We sought the biaxial strain in the (001) plane at which the volume per atom of ZrHf3O8 (I-42m) reaches 10.82 Å³, within 0.03 Å³, using r2SCAN calculations in the unnamed code. Within this study, runs can be made at -2, -1, 0, +1 and +2 % and at no other setting.

A first calculation at +1 % results in 11.32 Å³. At this stage the result was too high. It is known that stretching a crystal usually gives it more volume, so 0 % was chosen next, giving 11.14 Å³. A straight line through the last two runs reaches the target at about -1.8 %. The nearest available setting, -2 %, gives 10.81 Å³. No further settings were tried, as this value falls within the tolerance. The search thus required three runs.